## Finding the share of Cl replaced by Br that gives Cs3P2Cl9 (P-3m1) a target mean nearest-neighbour distance

Question: at which share of Cl replaced by Br does the mean nearest-neighbour distance of Cs3P2Cl9 (P-3m1) reach 2.6728 Å, within 0.0100 Å? Calculations with r2SCAN in VASP answer it. Runs are possible only at 0, 11.1, 44.4, 77.8 and 100 %.

First run at 77.8 %: 2.7022 Å.

The result is too high. To find the direction, a second run is made at 100 %, which gives 2.7843 Å.

That step went the wrong way, so the next run is at 44.4 %: 2.6347 Å.

The target of 2.6728 Å falls between the results for 44.4 % and 77.8 %, and neither is close enough. The best available is 77.8 %, with 2.7022 Å. Interpolating linearly between the two gives about 63 %.

The runs described above are listed below in the order they were made.

\begin{tabular}{lr}
\hline
share replaced (\%) & mean nearest-neighbour distance (Å) \\
\hline
77.8 & 2.7022 \\
100 & 2.7843 \\
44.4 & 2.6347 \\
\hline
\end{tabular}